Lattice parameter a of AlGaO3 (Cm) as a function of pressure

Here the lattice parameter a of AlGaO3 (Cm) should come out at 12.153 Å, within 0.030 Å. The unknown is the pressure. We search for it with PET-OMat-S runs in UPET. Bear in mind that the runs are limited to 0, 5, 10 and 20 GPa.

We start at 0 GPa. The result is 12.239 Å. The current value is too high. It is known that pressure usually shortens the lattice parameters. This points towards 10 GPa, which gives 11.942 Å.

Fit a straight line to the last two points. It meets the target at about 2.9 GPa. So the next run is at 5 GPa, the nearest setting, and gives 12.093 Å. The target of 12.153 Å lies between the results for 0 GPa and 5 GPa. These are neighbouring settings. Neither result is within the tolerance. The closest is 5 GPa, at 12.093 Å. A straight line between the two reaches the target at about 2.9 GPa.

All of these runs are collected in the following table. They appear in the order they were carried out.

```
pressure (GPa)   a (Å)
0               12.239
10              11.942
5               12.093
```